A chosen elastic constant C11 sought among crystals of the Cu3Au type

Sought among 10 crystals of the Cu3Au type: an elastic constant C11 of 390.5 GPa, within 20.0 GPa. Candidates are calculated one at a time with PET-MAD-S 1.6 in UPET.

From previous calculations, the candidates have the following volumes per atom:

| candidate | volume per atom (Å³) |
|---|---|
| HfIr3 | 15.352 |
| NaSn3 | 26.078 |
| NaPb3 | 29.351 |
| Cd3Pd | 18.641 |
| ThSn3 | 26.096 |
| LaPd3 | 18.495 |
| Al3Rh | 14.014 |
| NbIr3 | 14.835 |
| ZrHg3 | 21.580 |
| La3Mg | 32.968 |

Earlier results for crystals of the Cu3Au type show that a larger volume per atom mostly goes with a lower elastic constant C11. This guides the choice of candidates.

Starting with NaSn3: elastic constant C11 58.3 GPa. Since the target is undershot, the next candidate is NbIr3, whose volume per atom is smaller at 14.835 Å³, and it returns 474.7 GPa. A straight line through the last two results gives a volume per atom of about 17.108 Å³. The nearest candidate left, LaPd3 with 18.495 Å³, gives 162.2 GPa. Linear estimate for volume per atom: about 15.821 Å³. Next HfIr3, the nearest remaining at 15.352 Å³: 428.5 GPa. After four runs, the search stops without a result. Its rule and the values found so far call for a volume per atom between 15.352 Å³ and 18.495 Å³, and no candidate left to try lies in that range. The closest value, 428.5 GPa, belongs to HfIr3.